There are 12 crystals of space group I4/mmm that contain tungsten to choose from. We want one whose Young's modulus is 218.16 GPa, to within 10.00 GPa. The Young's modulus is calculated for each candidate in turn, with MACE 0.3.16 at the MACE-MPA-0 level.

We already have formation energies for all candidates from earlier calculations. They are listed below.

| candidate | formation energy (eV/atom) |
|---|---|
| V2WC3 | −0.268 |
| HfW2N3 | −0.659 |
| Nb2WMo2 | −0.090 |
| TaCo2W2 | 0.090 |
| AgW4 | 0.443 |
| Ta2NbCo12W | −0.173 |
| TaW2 | −0.105 |
| TaNb2W2 | −0.078 |
| WSi2 | −0.366 |
| W2MoN3 | −0.144 |
| Zr2WC3 | −0.537 |
| TaCr2W2 | 0.049 |

We pick candidates using earlier results for crystals of space group I4/mmm that contain tungsten. In that group, a higher formation energy mostly means a lower Young's modulus.

For TaCr2W2, the first candidate, we get 256.63 GPa.

Above target. The next choice is TaCo2W2, with a higher formation energy of 0.090 eV/atom. Its result is 224.08 GPa.

This is the crystal the search was after. It took two runs to find it.